A value of the strain along [111] under uniaxial stress is looked for at which the density of FeNi6Pt (Fm-3m) lies within 0.01 g/cm³ of 11.46 g/cm³. The calculations are done in LAMMPS with EAM. The choice of settings is limited, since a run can be set up only at -4.5, -3, -1.5 and 0 %.

At 0 %, the first run gives 11.31 g/cm³. The result obtained so far is too low. This can be corrected by using the fact that stretching a crystal usually lowers its density. On that basis -1.5 % is chosen, giving 11.39 g/cm³. The next setting is found with a straight line through the last two runs, which meets the target at about -2.8 %. At -3 %, the nearest setting available, a value of 11.47 g/cm³ is obtained. This is within the tolerance, so the search is complete.